Search over share of Hf replaced by Ta for the volume per atom of HfB2 (P6/mmm)

Target: a volume per atom of 9.217 Å³ for HfB2 (P6/mmm), to within 0.030 Å³. Variable: share of Hf replaced by Ta. Calculations: PBEsol, VASP. Calculations are available only at 0, 25, 50, 75 and 100 %.

The search begins at 0 % with a result of 9.731 Å³. The value from the first run, taken at the outermost setting, was too high. This left one side of the range open, and 25 % was tried next, with the result 9.533 Å³. By a linear estimate from the two latest runs, the target lies at about 65 %. The run is made at 75 %, the nearest possible setting, and gives 9.197 Å³. This meets the target within the tolerance. No further runs were made.